Search among crystals that contain fluorine for a specified band gap

Which of 11 crystals that contain fluorine has a band gap of 6.03 eV, to within 0.30 eV? Candidates are calculated one after another with LDA in VASP. Relaxation of the crystal structures had been carried out beforehand with PBE.

The table below gives the known mean atomic mass for every candidate.

```
candidate	mean atomic mass (u)
RbAgGeF6 (P3m1)	42.2
Ag2ClF (R-3m)	67.5
Ba2Ti2N3F3 (Cm)	46.9
ScF3 (ReO3 type)	25.5
BaF2 (Pnma)	58.4
Ag2IF (R-3m)	90.4
PbF2 (Pnma)	81.7
YSc2F9 (P-3m1)	29.2
Cs2SnF6 (P-3m1)	55.4
TiTl2AgF6 (Fm-3m)	67.8
Pb2PF (R-3m)	116.1
```

In earlier results for crystals that contain fluorine, those with a higher mean atomic mass have, for the most part, a smaller band gap. The selection of candidates takes this into account. The first candidate is TiTl2AgF6, whose band gap comes out as 0.00 eV. This lies below the target. With its lower mean atomic mass of 25.5 u, ScF3 is calculated next and gives 5.99 eV. This crystal therefore meets the target of 6.03 eV within the tolerance and is the one sought.